### Progress on finding the thickness of a film with (001) faces that gives ZrN (rock salt) the wanted mean nearest-neighbour distance

Using PBEsol in Quantum ESPRESSO, we searched for the thickness of a film with (001) faces that brings the mean nearest-neighbour distance of ZrN (rock salt) to 2.2132 Å, with a tolerance of 0.0010 Å. The set of settings we were able to run comprises 6.8, 11.4, 15.9 and 20.5 Å and nothing else.

A first run at 15.9 Å yielded 2.2426 Å. The result lay too high. To learn which way to move, we ran a second calculation at 20.5 Å, giving 2.2428 Å. That step was in the wrong direction, and turning to the other side at 11.4 Å gave 2.2342 Å. Since the previous step moved the right way without reaching the target, the next run was placed further on, at 6.8 Å, giving 2.2135 Å. The result matches the target of 2.2132 Å within the tolerance, and with four runs made the search was finished.